The aim is an effective hole mass of 2.38 mₑ for ZnCr2O4 (I4_1/amd), with a tolerance of 0.01 mₑ. The required biaxial strain in the (001) plane is located by a series of PBEsol calculations in Quantum ESPRESSO 7.5. The settings considered here are restricted to 0, +0.75, +1.5 and +2.25 %.

The search is begun at 0 %, where 2.33 mₑ is found. The first calculation used the setting at one end of the range and gave a value below the target. The search was accordingly restricted to the remaining side, where +1.5 % yielded 2.43 mₑ. A linear estimate from the last two runs places the target near +0.75 %. The closest setting available is +0.75 %, and it yields 2.39 mₑ. The target is thus reached within the tolerance, and the search was completed after three runs.